Searching among crystals that contain boron for a wanted volume per atom

Our goal is a volume per atom of 10.921 Å³, within 0.300 Å³, and the candidates are 11 crystals that contain boron. Each is calculated separately with r2SCAN using the unnamed plane-wave code. We already have the mean atomic mass for all candidates, and it is listed below.

\begin{tabular}{lr}
\hline
candidate & mean atomic mass (u) \\
\hline
Cd3BN3 (P4/mmm) & 56 \\
MoB2 (I4\_1/amd) & 39 \\
YPt6B2 (P6/mmm) & 142 \\
ScBN2 (Pmc2\_1) & 21 \\
BaInBO3F2 (P-62c) & 44 \\
Al3B3PN5 (Amm2) & 18 \\
AlGa4BN6 (P3m1) & 33 \\
Sc2Ge2B (I4/mmm) & 49 \\
ZrCo3B2 (P6/mmm) & 48 \\
La2BC3 (Amm2) & 54 \\
GaB2SbAs2 (P3m1) & 60 \\
\hline
\end{tabular}

Since earlier results for crystals that contain boron show that a higher mean atomic mass mostly goes with a larger volume per atom, the mean atomic mass of each candidate serves as a guide in choosing which one to try.

Taking GaB2SbAs2 first, we obtain 18.130 Å³.

Since the value lies above the target, we turn to a crystal with a lower mean atomic mass, namely Al3B3PN5 with 18 u, and obtain 10.966 Å³.

This crystal is therefore the one the search was looking for.